## Screening crystals that contain zinc for a target formation energy

Calculations with the unnamed code at the r2SCAN+D4 level were carried out candidate by candidate to find which of 12 crystals that contain zinc has a formation energy of -0.46 eV/atom within 0.06 eV/atom. For every candidate, the mean atomic mass was available beforehand and is given below.

| candidate | structure | mean atomic mass (u) |
|---|---|---|
| Zn2AlAgO4 | I-42m | 41.2 |
| Zn2AlGa2InO8 | C2/m | 38.6 |
| ZnSb2 | Pa-3 | 103.0 |
| Zn2AlAgS3O | Cm | 47.2 |
| ZnCdTe2 | Pmc2_1 | 108.2 |
| ZnS | P6_3mc | 48.7 |
| Zn2GaAgS4 | I-42m | 54.6 |
| SrZn2O3 | Immm | 44.4 |
| ZnHgSe2 | Pna2_1 | 106.0 |
| ZnCd5Te4Se2 | P3m1 | 108.0 |
| Zn2AlCuTe4 | I-42m | 91.5 |
| ZnIn2O4 | spinel | 51.3 |

The choice among the candidates is guided by earlier results for crystals that contain zinc, in which a higher mean atomic mass mostly came with a higher formation energy.

A first calculation for Zn2GaAgS4 gives -0.86 eV/atom. With the result below the target, we turned to Zn2AlCuTe4, whose mean atomic mass of 91.5 u is higher, and found -0.48 eV/atom. With this result, the search has found the crystal it was looking for, after two runs.